Using LDA in CP2K, we search for the pressure that gives ZrTiS4 (P-4m2) a lattice parameter a of 4.152 Å, within 0.007 Å. Calculations were possible only at 0, 4, 8, 12 and 16 GPa.

The first run, at 0 GPa, gives 4.239 Å. The value so far is too high. Since pressure usually shortens the lattice parameters, the next setting should lie on the side that corrects this, so we try 8 GPa, which gives 4.156 Å. That is close enough to the target of 4.152 Å, and the search stops after two runs.